## Finding the biaxial strain in the (001) plane that gives ZrV2 (cubic Laves) a target density

Which biaxial strain in the (001) plane brings the density of ZrV2 (cubic Laves) to 6.68 g/cm³, give or take 0.01 g/cm³? The answer comes from PBEsol calculations in the unnamed code. Results are available for -2.4, -1.2, 0, +1.2 and +2.4 %, and nowhere in between.

The search opens with a run at 0 %, which gives 6.72 g/cm³. So far the result is too high, and stretching a crystal usually lowers its density. This points to +1.2 % as the next setting. It gives 6.68 g/cm³. This is within the tolerance, so the search ends here.